# Picking, from crystals that contain oxygen, a crystal with a chosen minimum direct gap

We are given 12 crystals that contain oxygen and need one with a minimum direct gap of 1.009 eV, to within 0.100 eV. Candidates are calculated one by one using r2SCAN+D3(BJ) in VASP 6.6.1. The crystal structures used here had previously been relaxed with r2SCAN. The candidates, with their known mean atomic mass, are:

| candidate | mean atomic mass (u) |
|---|---|
| SiO2 (P3_221) | 20.0 |
| MgZn4O5 (R-3m) | 36.6 |
| SiGeO4 (P-42_1m) | 27.5 |
| InGaZnO4 (R3m) | 44.8 |
| BaSr2Ge3O9 (P4/mmm) | 45.0 |
| Na2La2Si3O10 (I4/mmm) | 33.4 |
| MgAlInO4 (Imma) | 32.9 |
| Zn3CdO4 (Cm) | 46.6 |
| Na4SnO3 (Cc) | 32.3 |
| CdSnO2 (P2_1/m) | 65.8 |
| MgZn2CdO4 (Pm) | 41.4 |
| SrSnO3 (I4/mcm) | 50.9 |

Earlier results for crystals that contain oxygen show that those with a higher mean atomic mass mostly have a smaller minimum direct gap. This guides the choice of the next candidate. The first candidate is SiGeO4, whose minimum direct gap comes out as 3.895 eV. To bring the result down, the search picks a crystal with a higher mean atomic mass: Zn3CdO4 (46.6 u). It gives 0.752 eV. Next, a linear estimate gives a mean atomic mass of about 45.0 u, and BaSr2Ge3O9, with 45.0 u, is the closest candidate left. It gives 1.074 eV. Since this crystal meets the target, the search is complete after three runs.